A crystal with an electronic permittivity of 4.73 (tolerance 0.10) is sought among 14 crystals that contain barium. Each candidate is calculated in turn, using PBEsol in the unnamed plane-wave code.

Earlier calculations give the minimum direct gap of all candidates. They are collected in the following table.

```json
[
  {"candidate": "Ba3Ti2SnO9", "structure": "Cmmm", "minimum direct gap (eV)": 2.43},
  {"candidate": "BaC2", "structure": "C2/m", "minimum direct gap (eV)": 2.10},
  {"candidate": "Ba2CdSe2F2", "structure": "P-4m2", "minimum direct gap (eV)": 1.89},
  {"candidate": "BaZnF4", "structure": "Cmc2_1", "minimum direct gap (eV)": 4.69},
  {"candidate": "BaCl2", "structure": "Pnma", "minimum direct gap (eV)": 4.88},
  {"candidate": "Ba2SrF6", "structure": "P-3m1", "minimum direct gap (eV)": 6.77},
  {"candidate": "Ba2Al3GaO8", "structure": "P3", "minimum direct gap (eV)": 3.94},
  {"candidate": "BaSrTi2O6", "structure": "R3m", "minimum direct gap (eV)": 2.13},
  {"candidate": "BaZr2PbO6", "structure": "Pmm2", "minimum direct gap (eV)": 3.53},
  {"candidate": "BaSrO4", "structure": "Cmmm", "minimum direct gap (eV)": 2.40},
  {"candidate": "BaF2", "structure": "P-62m", "minimum direct gap (eV)": 6.36},
  {"candidate": "Ba2YSbO6", "structure": "Fm-3m", "minimum direct gap (eV)": 3.96},
  {"candidate": "BaH2", "structure": "Pnma", "minimum direct gap (eV)": 3.14},
  {"candidate": "BaCaZr2O6", "structure": "Amm2", "minimum direct gap (eV)": 3.67}
]
```

Previous results show that, for crystals that contain barium, the minimum direct gaps and electronic permittivities mostly move in opposite directions: a larger minimum direct gap goes with a lower electronic permittivity. The choice was made accordingly.

1. The search begins with Ba2SrF6, which gives 2.38.
2. To raise the value, Ba2Al3GaO8 is calculated (minimum direct gap 3.94 eV, smaller): 3.16.
3. This is too low, so a crystal with a smaller minimum direct gap is taken next: Ba2CdSe2F2, with 1.89 eV. It gives 5.04.
4. By the linear estimate, the minimum direct gap should be about 2.23 eV. Nearest among the remaining crystals: BaSrTi2O6, 2.13 eV, giving 6.11.
5. Contrary to expectation, BaSrTi2O6 lies further from the target. So the minimum direct gap alone does not decide the outcome, and the search goes on. Since the result is too high, BaCaZr2O6 follows, its minimum direct gap being larger at 3.67 eV. It gives 4.68.

This matches the target within the tolerance, and the search ends with this crystal.